The task is to find out at which biaxial strain in the (001) plane the density of ZnSe (rock salt) equals 6.25 g/cm³, within 0.01 g/cm³, using calculations with TPSS in VASP. For this question, the runs are limited to 0, +1, +2 and +3 %. Other settings cannot be computed here.

For a start, we try 0 %, which gives 6.41 g/cm³. So far the value is too high. Here some physics helps: stretching a crystal usually lowers its density. Following that, we try +1 % and get 6.33 g/cm³. If we draw a straight line through the last two results, it hits the target at about +2.0 %. We run the nearest available setting, +2 %, and get 6.25 g/cm³. That is close enough to the target of 6.25 g/cm³, so the search stops here after three runs.

The runs described so far are gathered in the table below, from first to last.

```
strain (%),density (g/cm³)
0,6.41
1,6.33
2,6.25
```